Which of 15 crystals that contain zinc has a volume per atom of 16.000 Å³, within 0.700 Å³? To answer this, PBE calculations are run in VASP 6.6.1 on one candidate after another.

The known values of the mean atomic mass for the candidates are collected in the following table.

```
candidate   structure  mean atomic mass (u)
ZnCdHg2S4       P-42m                    88
CaZn2Cd3O6       P3m1                    50
Ti2ZnPd        P4/mmm                    67
Li4ZnCd3P4      P-43m                    46
TiZnSb2           R3m                    89
ZnAl2P2I2          C2                    62
Zn3CdTe3S        Pmm2                    90
Zn2CdHg2S5       Imm2                    80
CaZnCdTe3        P3m1                   100
MgZn3Cd2O6         R3                    45
ScZn4InO7    P6_3/mmc                    41
Zn3Hg2O5          R3m                    68
ZnHg5Se5S          Pm                   125
Zn3Ga2O6          R3m                    39
MnZnTeSe         P3m1                    82
```

Earlier results suggest a useful rule for crystals that contain zinc: where the mean atomic mass is higher, the volume per atom is mostly larger as well. The search followed this rule in choosing candidates. The first calculation is made for Zn2CdHg2S5 and gives 23.850 Å³. As this is above the target, the next candidate is CaZn2Cd3O6, whose mean atomic mass of 50 u is lower. Its calculation yields 15.633 Å³. At 15.633 Å³, CaZn2Cd3O6 falls within the tolerance, and it is taken as the answer. In all, two runs were needed.